The aim is to find the share of Se replaced by Te that brings the mean nearest-neighbour distance of NbWSe2S2 (single layer) to 2.5010 Å, with a tolerance of 0.0030 Å. Runs were done with PBEsol in VASP 6.6.1. Apart from 0, 25, 50, 75 and 100 %, no settings are accessible to the runs.

The initial run was done at 0 % and yields 2.4520 Å. A result that is too low at the edge of the range leaves only one direction open. Accordingly, 50 % was chosen next, giving 2.4827 Å. A straight line through the last two runs reaches the target at about 80 %. The nearest available setting is 75 %, which gives 2.5010 Å. With this, the tolerance is satisfied and the search was stopped.